# Screening crystals of four elements by minimum direct gap

Among 8 crystals of four elements, we look for one with a minimum direct gap of 0.715 eV ± 0.020 eV. Candidates are calculated one by one with rev-vdW-DF2 in VASP. The crystal structures were relaxed beforehand with rVV10. Each candidate's mean atomic mass, known in advance, is given below.

```json
[
  {"candidate": "SnBiSbS4", "structure": "R3m", "mean atomic mass (u)": 82.53},
  {"candidate": "CdSnSeS", "structure": "R3m", "mean atomic mass (u)": 85.54},
  {"candidate": "GeSb2Te2S2", "structure": "R3m", "mean atomic mass (u)": 90.78},
  {"candidate": "ScGeSbTe4", "structure": "R3m", "mean atomic mass (u)": 107.11},
  {"candidate": "ZnGeSn2O4", "structure": "P4/nmm", "mean atomic mass (u)": 54.93},
  {"candidate": "MgZnSn2O4", "structure": "P4/nmm", "mean atomic mass (u)": 48.89},
  {"candidate": "WMo3Te4Se4", "structure": "Imm2", "mean atomic mass (u)": 108.16},
  {"candidate": "ScGe2SbS5", "structure": "P3m1", "mean atomic mass (u)": 52.48}
]
```

In earlier results for crystals of four elements, mean atomic masses and minimum direct gaps mostly move in opposite directions. A higher mean atomic mass thus suggests a smaller minimum direct gap. Starting with ScGeSbTe4, the calculation gives 0.185 eV. The value falls short of the target, so the choice moves to a lower mean atomic mass. CdSnSeS (85.54 u) gives 0.720 eV. With this result the target 0.715 eV is met, and this crystal is the answer.